**Tuning the mean nearest-neighbour distance of Pt3Sn (Cu3Au type) by pressure**

For Pt3Sn (Cu3Au type), the question was at which pressure its mean nearest-neighbour distance would equal 2.8457 Å, to within 0.0020 Å. Runs with r2SCAN in VASP 6.6.1 were made to answer it. Runs could be performed only at 0, 2, 4 and 6 GPa.

The search began at 0 GPa, which gave 2.8493 Å. The result up to this point had been too high. As pressure usually brings the atoms closer together, 2 GPa lay on the side that should correct this, and it gave 2.8410 Å. Although the target of 2.8457 Å fell between the results for the neighbouring settings 0 GPa and 2 GPa, both missed it by more than the tolerance. The best of them was 0 GPa, which gave 2.8493 Å. A linear estimate put the target at about 0.9 GPa.